The task was to identify, among 11 crystals of three elements, a crystal with a mean nearest-neighbour distance of 1.8401 Å ± 0.0300 Å. I calculated candidates one by one using r2SCAN+D3(BJ) in the unnamed code. Known mean atomic mass of the candidates:

```
candidate	mean atomic mass (u)
Na3Li5Se4 (P-43m)	35.0
CdSnO2 (P4mm)	65.8
HfTiS4 (P-3m1)	59.1
Al2PN (Amm2)	24.7
Sn4Se5S3 (Cm)	80.5
LiScO2 (R-3m)	21.0
MgSnO2 (Pmm2)	43.8
NbW2S6 (Cm)	72.5
H9C14I (Pnma)	12.7
AlAgO2 (R-3m)	41.7
ReSnS4 (P-6m2)	72.2
```

For crystals of three elements, earlier results show that a higher mean atomic mass mostly goes with a larger mean nearest-neighbour distance, and I choose the next candidate on that basis. I started with ReSnS4 and obtained 2.4865 Å. Since the value exceeds the target, I took AlAgO2, whose mean atomic mass is lower at 41.7 u. The result was 1.9586 Å. The two latest results, joined by a straight line, point to a mean atomic mass of roughly 34.9 u. I chose Na3Li5Se4, whose mean atomic mass of 35.0 u is closest, and got 2.6806 Å. The result for Na3Li5Se4 moved away from the target, against the rule of thumb, so mean atomic mass alone does not settle the matter. I continued the search. Since the value exceeds the target, I took H9C14I, whose mean atomic mass is lower at 12.7 u. The result was 1.1757 Å. From a straight line through the last two results, the target lies at a mean atomic mass of about 22.5 u. The run for LiScO2, the nearest remaining candidate at 21.0 u, gave 1.8463 Å. This crystal is the one I was looking for.